Among 14 crystals of three elements, a crystal with a density of 6.5 g/cm³, within 0.1 g/cm³, is sought. Calculations with r2SCAN+D3(BJ) in the unnamed code are carried out for one candidate after another.

The mean atomic mass of each candidate is already known and is listed below.

```
candidate  structure  mean atomic mass (u)
Ti3Te4S2          P1                 79.79
SbAsTe3         C2/m                115.90
NbMoS4         P-6m2                 52.85
AlBiO3           R3c                 56.79
SrTiO3           R3c                 36.70
In3B5N8         P3m1                 31.91
BiSb5Te9          Cm                131.08
CaClF         P4/nmm                 31.51
VMoO5           P4/n                 32.41
HfTiO4        I4_1md                 48.39
Ga4AsP3           Cm                 55.84
GeSiC2         P-6m2                 31.18
Ga2TeSe2        R-3m                 85.00
Mo2Se3S        P-3m1                 76.81
```

Among crystals of three elements, a higher mean atomic mass has mostly been found together with a higher density in earlier results, and the selection was guided accordingly.

1. Ga4AsP3 is calculated first. A density of 4.5 g/cm³ is obtained.
2. The last value lies below the target. Moving to a higher mean atomic mass, Ga2TeSe2 (85.00 u) is calculated, and 6.0 g/cm³ is obtained.
3. With the result too low, SbAsTe3 is taken next, as its mean atomic mass of 115.90 u is higher. It gives 6.3 g/cm³.
4. A crystal with a higher mean atomic mass is required, as the last value is too low. BiSb5Te9, whose mean atomic mass is 131.08 u, yields 6.6 g/cm³.

The target 6.5 g/cm³ is thereby met, so this crystal was taken as the one looked for.